# A target band gap among crystals that contain nitrogen

The search covers 14 crystals that contain nitrogen. Target: a band gap of 2.7 eV, within 0.1 eV. Each candidate is calculated in turn, with PBE+D3(BJ) in Quantum ESPRESSO. Before these calculations, each structure was relaxed with PBE.

For every candidate, the mean atomic mass is already known:

| candidate | structure | mean atomic mass (u) |
|---|---|---|
| SiGe4SnN8 | Pm | 39.2 |
| Al2InN3 | Immm | 35.1 |
| Si2GeN4 | P2_1/m | 26.4 |
| GaN | zinc blende | 41.9 |
| MgSnN2 | R3m | 42.8 |
| InAlN2 | Pmn2_1 | 42.5 |
| Ge2SiN4 | P2_1/m | 32.8 |
| KNO3 | R3m | 20.2 |
| Al6C3N2 | R-3m | 20.5 |
| GaIn3N4 | P-43m | 58.8 |
| Al2BN3 | Immm | 17.8 |
| AlInB4N6 | Cm | 22.4 |
| Al2GaInN4 | Pm | 36.8 |
| AlN | wurtzite | 20.5 |

For crystals that contain nitrogen, mean atomic mass and band gap tend to move in opposite directions. Earlier results show a higher mean atomic mass mostly paired with a smaller band gap. This steers the choice.

The opening candidate, SiGe4SnN8, yields 1.7 eV.

That is too low. The next candidate has a lower mean atomic mass: Ge2SiN4, at 32.8 u. It gives 2.7 eV.

This crystal fits the requirement. No further candidates are needed.